## A target band gap among crystals that contain selenium

To find a crystal with a band gap of 0.75 eV, within 0.03 eV, among 8 crystals that contain selenium, we calculate the band gap of the candidates one by one, with PBE in Elk. The structures used here were not relaxed with the same method. They had been relaxed earlier with LDA. The mean atomic mass is already known for each candidate, as listed below.

```
candidate,structure,mean atomic mass (u)
CuBSe2,P3m1,58.1
Cd4Se3S,Pmm2,89.8
ZnCdSeS,P3m1,72.2
Hg2SeS,P-4m2,128.1
Cd4TeSe2S,Pm,95.9
HgCdSe2,P-4m2,117.7
MgHgSe2,P-4m2,95.7
Zn4SeS3,P3m1,54.6
```

In earlier results for crystals that contain selenium, the mean atomic mass and the band gap mostly move in opposite directions: a higher mean atomic mass tends to come with a smaller band gap. This informs which candidate we take.

1. Our first choice is ZnCdSeS. The result is 0.80 eV.
2. The result exceeds the target. Next comes Cd4Se3S, with a higher mean atomic mass of 89.8 u, and it gives 0.74 eV.

This crystal satisfies the requirement, and we can stop after two runs.